This search looks for the pressure that gives ScGaN2 (R-3m) a c-axis lattice thermal conductivity at 300 K of 9.16 W/(m K), to within 0.50 W/(m K). Each run is a PET-OMat-S calculation in UPET 0.3.1. Calculations are available only at 0, 4, 8 and 16 GPa.

At 16 GPa, the first result is 18.19 W/(m K). A result that is too high at an extreme setting leaves settings on one side only. The search therefore continued with 4 GPa. This run gave 9.22 W/(m K). The result lies within the tolerance. No further runs were needed.